Fe4AsP (P4mm): vary biaxial strain in the (001) plane until the volume per atom is 11.53 Å³ (tolerance 0.03 Å³). Calculated with PBEsol using VASP 6.6.1. Runs are available only at -2.4, -1.2, 0, +1.2 and +2.4 %.

The first calculation, at -2.4 %, gives 11.23 Å³. Because stretching a crystal usually gives it more volume, a value that is too low calls for a step toward -1.2 %. Run at -1.2 %: 11.38 Å³. From a linear fit to the last two runs, target near 0.0 %. Closest setting 0 % gives 11.54 Å³. That meets the tolerance. No further runs needed.